SrHfO3 (I4/mcm): finding the right strain along [100] under uniaxial stress for a target minimum direct gap

Goal for SrHfO3 (I4/mcm): find the strain along [100] under uniaxial stress at which its minimum direct gap reaches 4.581 eV, within 0.008 eV. We calculate this with r2SCAN+rVV10 in VASP. Before these calculations, all structures had been relaxed with PBE. The available settings are limited to 0, +0.75, +1.5 and +2.25 %, and the answer must be sought among these.

First run at 0 %: 4.635 eV. Since the first run already used an extreme setting and its value was too high, the search can only move one way. +0.75 % is next and gives 4.585 eV. Close enough to 4.581 eV, so we're done.